The question addressed here is the share of Cd replaced by Mg needed for the lattice parameter c of Cd6Te5Se (Cm) to reach 7.41 Å within 0.01 Å. It is answered by MACE-MPA-0+D3(BJ) calculations run in MACE 0.3.16. Calculations are available only at 0, 33.3, 50, 83.3 and 100 %.

A first calculation at 33.3 % yields 7.44 Å. The result lies above the target. To find out which way to move, a second run is made at 50 %, giving 7.41 Å. This meets the target 7.41 Å within the tolerance, and no further run is needed.